Goal: find the pressure that gives ZrNCl (R-3m) a density of 4.72 g/cm³, to within 0.02 g/cm³. Each run is an optB88-vdW calculation in CP2K. The search is limited to 0, 1.5, 3, 4.5 and 6 GPa. Runs at other settings are not possible.

The first run, at 0 GPa, gives 4.49 g/cm³.

The value so far is too low. Since pressure raises the density, the next setting is 3 GPa. It gives 4.71 g/cm³. That matches 4.72 g/cm³ within the tolerance, and the search is done.